Here we search 11 crystals that contain magnesium for a shear modulus of 77.05 GPa, allowing 2.00 GPa. The calculations use PBE in VASP and treat one candidate at a time. The table below summarizes the formation energy of each candidate, taken from earlier calculations.

```
candidate        structure  formation energy (eV/atom)
MgZnSiSnO6              R3                       -2.08
MgZn4Te5               R3m                       -0.54
Mg5ZnSe6              Cmmm                       -1.09
MgHgTeSe              Pmm2                       -0.60
MgCd3SeS3             P3m1                       -0.81
Mg2Pb         antifluorite                       -0.07
MgZn2CdTe3Se            Pm                       -0.60
MgMnSe2              P-4m2                       -0.86
Mg2Cd2TeSe3           Pmm2                       -0.86
MgTiO3                 R3c                       -2.96
MgZnO2                R-3m                       -2.01
```

Earlier results for crystals that contain magnesium show that those with a higher formation energy mostly have a lower shear modulus. We use this to guide the choice of candidates. Our starting candidate is Mg2Pb. Its shear modulus turns out to be 19.07 GPa. This is too low, so we turn to a crystal with a lower formation energy: MgZnO2, whose formation energy is -2.01 eV/atom. It gives 76.49 GPa. With this, the target of 77.05 GPa is met, and the search among the crystals ends.